Which biaxial strain in the (001) plane yields a band gap of 3.298 eV (within 0.008 eV) for TiO2 (Fd-3m)? We answer with PBE+U calculations in SIESTA. Only -1.5, 0, +1.5 and +3 % are available as settings for the runs.

The first run, at 0 %, gives 3.466 eV. This exceeds the target, and one point cannot tell the direction. A second run at +1.5 % gives 3.392 eV. A linear estimate puts the target at about +3.4 %. The closest available setting is +3 %, which yields 3.302 eV. We accept this result, since it falls within the tolerance around the target 3.298 eV. The search ends after three runs.